The question is at which biaxial strain in the (001) plane the mean nearest-neighbour distance of In5As4P (I-4) reaches 2.605 Å, within 0.002 Å. Calculations with r2SCAN+D3(BJ)-ATM in the unnamed code answer it. Calculations are available only at -2, -1, 0, +1 and +2 %, so the answer must be chosen from these settings.

The search begins at +1 % with a value of 2.602 Å. Because stretching a crystal usually moves its atoms apart, a value that is too low calls for a move to +2 %. That setting gives 2.610 Å. Neither +1 % nor +2 % reaches 2.605 Å within the tolerance, although their results enclose it and the two settings are neighbours. The better of them is +1 %, giving 2.602 Å. A straight line between their results meets the target at about +1.4 %.